# Finding the strain along [100] under uniaxial stress that gives MgZnCdO3 (Imm2) a chosen uniaxial stress

At what strain along [100] under uniaxial stress does the uniaxial stress of MgZnCdO3 (Imm2) come to 2.6 GPa, within 0.3 GPa? I answered this with MACE-MPA-0 calculations in MACE 0.3.16. In practice, runs were possible at the following settings and no others: -3, -1.5, +1.5 and +3 %.

I started at -3 %, which gives -3.1 GPa. It is known that more stretching needs more tensile stress. As the result up to this point was too low, this pointed towards +1.5 %, which gave 1.4 GPa. The last two runs, joined by a straight line, point to about +2.7 %. At +3 %, the closest setting to that, the value is 2.6 GPa. As this falls within the tolerance, no further runs were needed.

The runs are set out below in the order they were done.

\begin{tabular}{lr}
\hline
strain (\%) & uniaxial stress (GPa) \\
\hline
-3 & -3.1 \\
1.5 & 1.4 \\
3 & 2.6 \\
\hline
\end{tabular}